We seek the biaxial strain in the (001) plane at which In2AsP (P-4m2) has a strain normal to the plane of 1.88 %, within 0.40 %. The answer comes from GFN1-xTB calculations in tblite 0.8.0. The available settings are -3, -1.5, +1.5 and +3 %. No others can be used.

A first run at -3 % gives 3.88 %. The value so far is too high. It is known that a crystal that is stretched in a plane usually gets thinner across it. The next run therefore used -1.5 % and gave 1.96 %. The result lies within the tolerance. No further runs are needed.